Among 8 crystals of two elements, we seek a crystal whose Fermi velocity equals 4.784 ×10⁵ m/s to within 0.100 ×10⁵ m/s. Candidates are calculated one after the other with WC+SOC, using FLEUR. The geometries on which these values rest were obtained by relaxation with PBEsol. For all candidates the mean atomic mass is available in advance. It is listed below.

```
candidate,structure,mean atomic mass (u)
WN,WC type,98.9
CoAs,NiAs type,66.9
PtRh,P-3m1,149.0
NbSi2,I4/mmm,49.7
ScB2,P6/mmm,22.2
YHg,CsCl type,144.7
PdTe2,CdI2 type,120.5
WSi,WC type,106.0
```

The selection relies on a trend found earlier for crystals of two elements: a higher mean atomic mass mostly accompanies a lower Fermi velocity. For ScB2, the first candidate, the calculation gives 6.017 ×10⁵ m/s. The value lies above the target. Choosing a higher mean atomic mass, the next candidate is CoAs at 66.9 u, giving 4.745 ×10⁵ m/s. This crystal is therefore the one sought, and the search ends.